Candidates: 12 crystals that contain aluminium. The formation energy of each is calculated in turn with PBE+U in VASP 6.6.1 until one reaches -3.062 eV/atom within 0.100 eV/atom. Each candidate's mean atomic mass is available in advance, as listed:

```
candidate    structure  mean atomic mass (u)
Ba2AlFeO5         Imma                  48.6
K2V2Al2O7           Cm                  26.6
Ba2EuAl3Ga2   P6_3/mmc                  80.9
MnAlTl2O4         Imma                  69.3
GdAl10Ru2         Cmcm                  48.4
EuZn2AlPd2      P6/mmm                  87.1
V2Al2In2O9        Pbam                  35.3
ZnAl2Fe2O7        C2/c                  28.6
Al4NiO7           Cmcm                  23.2
Gd2Al3Ge4         Cmce                  76.2
Gd6Al16Os7       Fm-3m                  93.3
Gd2AlGe3          Pnma                  93.2
```

Within crystals that contain aluminium, earlier results link a higher mean atomic mass to a higher formation energy in most cases. The selection relies on this.

The first candidate is GdAl10Ru2, with a formation energy of -0.504 eV/atom.

The last value is too high. Moving to a lower mean atomic mass, the next candidate is Al4NiO7, with 23.2 u. It gives -3.009 eV/atom.

The target of -3.062 eV/atom is met by this crystal, and the search stops here.